I look for a defect formation energy of -2.784 eV, within 0.200 eV, among 10 point defects in crystals that contain carbon. Each candidate is calculated separately with PET-OMat-S in UPET.

From previous calculations, the candidates have the following outward shifts of the neighbours:

| candidate | crystal structure | defect | mean outward shift of neighbours (Å) |
|---|---|---|---|
| TiAlMoC | P-6m2 | Al-on-Mo antisite, cell of 32 atoms | 0.01 |
| Zr5C2N3 | R-3m | C-on-N antisite (site 2 of 2), cell of 40 atoms | -0.01 |
| Zr2CS | P6_3/mmc | S vacancy, cell of 31 atoms | 0.01 |
| Hf3TiNbC5 | R3m | Hf vacancy (site 3 of 3), cell of 29 atoms | 0.12 |
| Si4GeC3 | P-43m | C-on-Ge antisite, cell of 32 atoms | -0.28 |
| ZrTa2C3 | Pmmn | Ta vacancy (site 1 of 2), cell of 23 atoms | 0.08 |
| Si4Ge3C | Pm | C vacancy (site 1 of 2), cell of 31 atoms | -0.27 |
| ScAlTeC | R3m | Al vacancy, cell of 27 atoms | 0.53 |
| Si2GeC | Pmm2 | Si vacancy (next to 2 C), cell of 31 atoms | 0.29 |
| ZrSiC2 | R3m | C-on-Zr antisite, +3.6% biaxial strain in the (0001) plane, cell of 28 atoms | -0.25 |

Earlier results for point defects in crystals that contain carbon show that those with a larger outward shift of the neighbours mostly have a higher defect formation energy. I use this to choose candidates. I start with the Al-on-Mo antisite in TiAlMoC. Its defect formation energy comes out at 1.327 eV. Too high. Moving to a smaller outward shift of the neighbours, the next choice is the C-on-Ge antisite in Si4GeC3 (-0.28 Å), which yields -2.798 eV. This crystal fits, which ends the search.